Runs with PET-OMAD-S in UPET 0.3.1 are used to pin down the pressure at which the mean nearest-neighbour distance of Ca2ZrHfS6 (R3) equals 2.553 Å, to within 0.003 Å. The set-up allows 0, 2, 4 and 8 GPa only, so any answer has to come from one of these.

A first calculation at 0 GPa comes out at 2.572 Å.

2 GPa was chosen next because pressure usually brings the atoms closer together and the last value was too high. It comes out at 2.553 Å.

That is near enough to 2.553 Å. Search finished after two runs.